This page records a search among 14 crystals that contain tungsten for a formation energy of −2.548 eV/atom, within 0.100 eV/atom. Each candidate is calculated in turn with PBEsol in SIESTA. Values of volume per atom, known for each candidate from previous calculations, are summarised in the following table.

| candidate | structure | volume per atom (Å³) |
|---|---|---|
| TiWO4 | P2/c | 10.54 |
| TiWMo2Si8 | I-4m2 | 13.48 |
| W3SnO8 | Immm | 11.70 |
| WPb2O5 | Pnma | 14.16 |
| NiW2 | I4/mmm | 14.16 |
| CrW2MoO12 | Pmm2 | 13.57 |
| WMoO6 | P2_1 | 13.60 |
| TiAl2W | P4/mmm | 15.46 |
| Ta3WN2 | Imm2 | 12.72 |
| WP2 | C2/m | 14.50 |
| Nb2V3WC3 | R3 | 12.04 |
| Nb2VWO8 | Cmm2 | 11.08 |
| WMo3 | P2/m | 15.50 |
| Li4WO4 | I4/m | 10.47 |

Previous calculations on crystals that contain tungsten mostly show a higher formation energy for those with a larger volume per atom. The search was guided accordingly. The first candidate is W3SnO8, for which −1.845 eV/atom is obtained. Too high a value is found, so the search moves to a smaller volume per atom. For TiWO4, with 10.54 Å³, −2.602 eV/atom is obtained. The target of −2.548 eV/atom is met within the tolerance, so this crystal is the one that was looked for.